A crystal with a chosen density from among crystals of two elements

We search 11 crystals of two elements for one with a density of 10.4 g/cm³ (to within 0.2 g/cm³), calculating candidates one by one with PBE in Quantum ESPRESSO.

Each candidate's mean atomic mass is already available, as shown below.

```
candidate             mean atomic mass (u)
YCu (CsCl type)                         76
GaSe (NiAs type)                        74
V3Ge (Pm-3n)                            56
TaW5 (Cmmm)                            183
Li2Se (antifluorite)                    31
Nb3W (P4/mmm)                          116
Lu2O3 (P-3m1)                           80
Al3Pt (Cmmm)                            69
TaAl (CsCl type)                       104
Al2Au (antifluorite)                    84
NiRu2 (P-62m)                           87
```

Among crystals of two elements, a higher mean atomic mass has mostly gone with a higher density in earlier results. We use this to pick candidates.

1. Our first calculation, for YCu, yields 6.0 g/cm³.
2. Since the value falls short, we try Nb3W, whose mean atomic mass is higher at 116 u. It gives 11.0 g/cm³.
3. A straight line through the last two results puts the target at a mean atomic mass of about 111 u. The closest remaining candidate is TaAl (104 u), which gives 10.3 g/cm³.

The search ends here, since this crystal is the one that matches 10.4 g/cm³.